## Adjusting share of Al replaced by Ga to set the density of Al4TeSeS2 (Pm)

This search determines the share of Al replaced by Ga that brings the density of Al4TeSeS2 (Pm) to 3.356 g/cm³, within 0.070 g/cm³. Calculations use PBEsol and are performed in VASP 6.6.1. Runs are available only at the following settings: 0, 25, 62.5, 75 and 100 %.

Starting at 100 %, the result is 4.468 g/cm³. The first run used a setting at one end of the available range and gave a value above the target. Only settings on one side remain. The next run uses 75 % and gives 4.109 g/cm³. Assuming a linear dependence between the last two runs gives 23 %. The closest setting available, 25 %, yields 3.392 g/cm³. This value lies within the tolerance around the target of 3.356 g/cm³, so the search stops here.